## Finding the biaxial strain in its plane at which SnPHS3 (single layer) reaches a chosen band gap

Calculations with LDA in SIESTA 5.4.2 are used to find out which biaxial strain in its plane brings the band gap of SnPHS3 (single layer) to 1.82 eV, to within 0.01 eV. No settings other than 0, +0.8, +1.6 and +2.4 % can be used in the calculations.

At 0 %, the first calculation gives 1.77 eV. Since the first result was too low and it came from the setting at the very end of the range, the search had to move in the only direction left. This led to +0.8 %, which gave 1.83 eV. This meets the target of 1.82 eV within the tolerance, and the search ends. If the runs are interpolated, the setting for exactly 1.82 eV comes out as about +0.667 %.